### Finding the share of Mg replaced by Al that gives Mg (hcp) a chosen lattice parameter a

For Mg (hcp), the question is at which share of Mg replaced by Al the lattice parameter a reaches 2.83 Å, within 0.02 Å. Calculations with MACE-MPA-0 in MACE answer it one run at a time. It helps to keep in mind that the calculations cover just 0, 37.5, 50, 87.5 and 100 %, and nothing beyond these settings.

The search opens at 0 %, with a result of 3.19 Å. The first run already used a setting at one end of the available range, and its result came out too high. That leaves only settings on one side to try, so the next run uses 37.5 %. It gives 3.07 Å. The direction was right and the step too small. At 50 %, further along, the result is 3.03 Å. Still short of the target, we push on to 87.5 %. The run there yields 2.87 Å. A linear estimate from the last two runs puts the target near 97 %. The nearest setting we can use is 100 %, and it yields 2.83 Å. The target of 2.83 Å has now been reached closely enough, and the search finishes after five runs.